## A crystal with a set density among crystals that contain silicon

10 crystals that contain silicon are candidates. Target density: 5.52 g/cm³, within 0.10 g/cm³. Each is calculated in turn with optB88-vdW in CP2K. The candidates, with mean atomic mass as already known:

```
candidate	structure	mean atomic mass (u)
NaPdSi2	Cmcm	46.40
ZrTiSi2Ge2	F222	56.75
HgSiBiN	P3m1	112.92
SrCaSi	Pnma	51.93
Si3Ge7	Cm	59.27
SiSn2Pb	Pmm2	118.18
GeSiC2	R3m	31.18
HfTiSi2Ge2	C2	71.30
Si6GeSnC6	R3m	30.85
RuSi2	fluorite	52.41
```

For crystals that contain silicon, earlier results link a higher mean atomic mass mostly to a higher density, which guides the next choice.

1. First candidate: SiSn2Pb, density 5.70 g/cm³.
2. To bring the result down, HfTiSi2Ge2 was tried, having a lower mean atomic mass of 71.30 u. It gives 7.12 g/cm³.
3. Contrary to the guide, HfTiSi2Ge2 is further off. Mean atomic mass alone does not set the result. Continuing. To bring the result down, NaPdSi2 was tried, having a lower mean atomic mass of 46.40 u. It gives 4.13 g/cm³.
4. The last two results, joined by a straight line, reach the target at a mean atomic mass of approximately 57.98 u. The next candidate is therefore ZrTiSi2Ge2 (56.75 u), giving 5.59 g/cm³.

This is the crystal sought, found after four runs.